This section describes a search for the biaxial strain in the (001) plane that brings the band gap of Sr2ZrSnO6 (I4/m) to 3.95 eV, within a tolerance of 0.01 eV. All runs used rVV10 in VASP 6.6.1. We did not relax the structures again. They had already been relaxed with r2SCAN. Only the settings 0, +0.75, +1.5 and +2.25 % are accessible in these calculations.

The first run, at 0 %, gives 4.16 eV. Because the first run was made at an extreme setting and its value came out too high, the search can move in one direction only. With +1.5 %, the result is 4.02 eV. Fitting a straight line to the last two points gives an estimate of about +2.25 %. The next run is at the nearest available setting, +2.25 %, and gives 3.95 eV. That result lies within the tolerance, so the search stops after three runs.